**Selecting, from crystals that contain copper, a crystal of given density**

Which of 16 crystals that contain copper has a density of 5.864 g/cm³, within a tolerance of 0.300 g/cm³? To answer this, the density of individual candidates is calculated in turn with PBE in VASP.

The table below gives the mean atomic mass of the candidates, known before the search begins.

| candidate | structure | mean atomic mass (u) |
|---|---|---|
| Cu3C | ReO3 type | 51 |
| CuF2 | CdI2 type | 34 |
| Mn3Cu | Fm-3m | 57 |
| CaCu4Bi | P-6m2 | 84 |
| Cu6Au2H | P4/mmm | 86 |
| K4CuPb | P-43m | 71 |
| Hf3Cu | Cu3Au type | 150 |
| CuGe2F4 | P-4m2 | 41 |
| CuTe | CsCl type | 96 |
| Cu5SnO2 | P-3m1 | 59 |
| Zn3Cu | Im-3m | 65 |
| Cu3Mo | Cu3Au type | 72 |
| CdCu3Mo | Pm-3m | 80 |
| Al4Cu | I-43m | 34 |
| NiCuF4 | F-43m | 33 |
| CuGe3Sb2I | P-4m2 | 93 |

Among crystals that contain copper, a higher mean atomic mass has generally been found to accompany a higher density in earlier results. The selection of candidates is guided accordingly. The calculation for Cu3Mo, taken first, gives 8.918 g/cm³. Since the result exceeds the target, the next candidate is chosen with a lower mean atomic mass. This is CuGe2F4, with a mean atomic mass of 41 u, and its calculation yields 4.975 g/cm³. The straight line defined by the last two results reaches the target at a mean atomic mass of approximately 48 u. The next calculation is therefore made for Cu3C, whose mean atomic mass of 51 u is closest, and gives 5.924 g/cm³. The result matches the target of 5.864 g/cm³ within the tolerance, so this crystal is identified as the one sought.